At which biaxial strain in the (110) plane does the effective hole mass of CaF2 (fluorite) reach 1.904 mₑ, within 0.009 mₑ? Calculations with SCAN+rVV10 in VASP 6.6.1 answer this. Only the settings -3, -1.5, 0, +1.5 and +3 % are available for a run, and the search stays within them.

The first run, at 0 %, gives 1.961 mₑ. Too high, and with only one run we cannot yet choose a direction. At −1.5 %, the second run yields 1.898 mₑ. The result falls within the tolerance, which completes the search.